Among 8 crystals that contain palladium, a crystal with a formation energy of −0.9710 eV/atom ± 0.0400 eV/atom is sought. Candidates are calculated one after another using VASP at the RPA@r2SCAN level. The crystal structures used here had previously been relaxed with r2SCAN. The mean atomic mass of each candidate is already known and is listed below.

```
candidate             mean atomic mass (u)
MnPdO2 (R-3m)                         48.3
Al2Pd (antifluorite)                  53.5
PdTe (wurtzite)                      117.0
AlCuPd2 (P4/mmm)                      75.8
NbPd (P4/nmm)                         99.7
Pd2B (I4/mcm)                         74.5
CoPdO2 (R-3m)                         49.3
PdSi2 (fluorite)                      54.2
```

For crystals that contain palladium, earlier results indicate that the formation energy is mostly higher where the mean atomic mass is higher. The candidates are chosen on this basis.

The search begins with Al2Pd, giving −0.6215 eV/atom. To bring the value down, the search moved to a lower mean atomic mass: MnPdO2, with 48.3 u, gave −1.3372 eV/atom. A straight line through the last two results put the target at a mean atomic mass of about 51.0 u. Of the remaining candidates, CoPdO2 came nearest (49.3 u) and gave −0.9569 eV/atom. With this result inside the tolerance, the search among the crystals was concluded after three runs.